Locating a desired value of formation energy among crystals that contain rhenium

Among 11 crystals that contain rhenium, a crystal with a formation energy of -1.873 eV/atom, within 0.100 eV/atom, was sought by calculating the formation energy of one candidate after another with PBE+U in VASP. For all candidates, the mean atomic mass is known beforehand, as shown below.

```
candidate            mean atomic mass (u)
MnRe2O6 (P4_2/mnm)                     58
Sr4MnRe2O12 (R3m)                      51
Ca3CoRe2O9 (Cmcm)                      46
FeNi2ReO6 (R3)                         46
Sr3FeRe2O9 (P6_3mc)                    56
CrReO4 (C2/m)                          50
MnTl3ReO8 (Cm)                         76
Ca2FeReO6 (P2_1/c)                     42
EuY2ReC7 (Cmcm)                        55
MnRe6Pb2O18 (R-3m)                     69
Eu2ReB2 (Pnma)                        102
```

For crystals that contain rhenium, earlier calculations indicate that the formation energy is mostly higher where the mean atomic mass is higher. The search made use of this.

The first candidate is Ca2FeReO6, whose formation energy comes out as -2.567 eV/atom.

This is too low, so a crystal with a higher mean atomic mass is taken next: Sr4MnRe2O12, with a mean atomic mass of 51 u. It gives -2.657 eV/atom.

For Sr4MnRe2O12, the value went in the opposite direction to that expected, so the mean atomic mass alone does not determine the outcome. As the value is below the target, MnRe2O6 is chosen next for its higher mean atomic mass of 58 u, and it gives -1.968 eV/atom.

This crystal is therefore the one that was sought, and the search ended there.